Using the unnamed code with PBEsol, a series of runs for ZrTi3O8 (P2) was made to locate the strain along [001] under uniaxial stress that gives a minimum direct gap of 2.70 eV to within 0.01 eV. Only the settings -1.6, -0.8, 0, +0.8 and +1.6 % were accessible in the calculations.

At 0 %, the initial value is 2.79 eV.

To see which way to move from a value that is too high, the setting is changed to +0.8 %, where the result is 2.75 eV.

From a straight line through the two most recent results, the target should be met at roughly +1.80 %. At +1.6 %, the nearest available setting, the result is 2.71 eV.

That is close enough to 2.70 eV, and the search concludes after three runs.